Which of the sheets that contain tellurium meets a target work function

The aim is to find, among 8 sheets that contain tellurium, one with a work function of 4.299 eV, give or take 0.050 eV. Candidates are calculated one by one with PBEsol in SIESTA.

Each candidate's mean nearest-neighbour distance is available from earlier work, summarised here:

| candidate | mean nearest-neighbour distance (Å) |
|---|---|
| HfSnTe2Se2 | 2.752 |
| NiTe2 | 2.561 |
| MoTeS | 2.525 |
| TaWTe4 | 2.756 |
| TiTeS | 2.530 |
| HfSnTe2SeS | 2.694 |
| ZrHfTe2Se2 | 2.734 |
| CoTe | 2.485 |

Earlier results for sheets that contain tellurium show that those with a larger mean nearest-neighbour distance mostly have a larger work function, which helps guide the choice.

For the first candidate, TaWTe4, the calculated work function is 5.036 eV. Too high, so the next pick has a smaller mean nearest-neighbour distance. That is NiTe2, at 2.561 Å, and it comes out at 4.452 eV. A linear estimate from the last two results points to a mean nearest-neighbour distance of about 2.510 Å. The closest remaining candidate is MoTeS (2.525 Å), which gives 4.381 eV. Above target. Next is CoTe, chosen for its smaller mean nearest-neighbour distance (2.485 Å), and it gives 3.973 eV. The search ends without a match. Based on the results so far and the rule guiding the search, the wanted crystal should have a mean nearest-neighbour distance between 2.485 Å and 2.525 Å, but none of the untried candidates falls in that range. The closest result was MoTeS's, at 4.381 eV. This took four runs in total.